For ZnSe (zinc blende), the share of Zn replaced by Hg is sought at which the bulk modulus comes to 59 GPa, with a tolerance of 1 GPa. Each run uses PET-OMAD-S as implemented in UPET. The available runs are restricted to the settings 0, 25, 50 and 75 %.

The first run, at 50 %, gives 56 GPa. As the value is too low and its dependence on the setting is not yet known, the next run is placed at 75 %. It gives 54 GPa. The last step moved away from the target, so the next run is at 25 %, on the other side. It gives 59 GPa. The result agrees with the target of 59 GPa within the tolerance, so no further run is needed.